Task: find, among 10 crystals that contain arsenic, a crystal whose maximum zone-centre phonon frequency without LO shift is 133 cm⁻¹ (tolerance 8 cm⁻¹). Method: PBE+D3(BJ), program: CP2K 2026.2, one candidate per run. The following table lists the mean nearest-neighbour distance of each candidate, known from earlier calculations.

| candidate | structure | mean nearest-neighbour distance (Å) |
|---|---|---|
| Ga2In2Sb3As | R3m | 2.6647 |
| Al3As2P | P3m1 | 2.4069 |
| LaAs | rock salt | 3.0676 |
| GaSbAsN | Pmm2 | 2.2386 |
| GaAlAs2 | R3m | 2.4560 |
| AlGa2InAs4 | P-4m2 | 2.4921 |
| AlInBiAs | Pmm2 | 2.6188 |
| Ga2In2Bi3As | R3m | 2.7287 |
| Al4Sb2AsP | Cm | 2.4697 |
| B2SbAs | P-4m2 | 2.1387 |

Earlier results for crystals that contain arsenic show that those with a larger mean nearest-neighbour distance mostly have a lower maximum zone-centre phonon frequency without LO shift. This guides the choice of the next candidate.

For Ga2In2Sb3As, the first candidate, the calculated maximum zone-centre phonon frequency without LO shift is 241 cm⁻¹. The value is above the target. The next candidate, Ga2In2Bi3As, has a larger mean nearest-neighbour distance of 2.7287 Å and yields 223 cm⁻¹. A line through the last two points meets the target at a mean nearest-neighbour distance of about 3.0487 Å. LaAs, with 3.0676 Å, lies closest and yields 138 cm⁻¹. This crystal meets the target 133 cm⁻¹ within the tolerance, so it is the one sought. The search ends after three runs.